Problem: at which share of Te replaced by Se does the lattice parameter a of SnTe (rock salt) reach 6.26 Å, to within 0.02 Å? We answer this with PBEsol calculations in Quantum ESPRESSO 7.5. Keep in mind that calculations are available only at 0, 25, 50, 75 and 100 %, so the answer has to be one of these settings.

Starting at 25 %, we find 6.19 Å. This is too low, and one run does not tell us which way to go. A second run at 75 % gives 6.02 Å. A linear estimate from the last two points puts the target near 4 %. We take the closest setting, 0 %, and obtain 6.27 Å. The target is met within the tolerance, and the search is complete.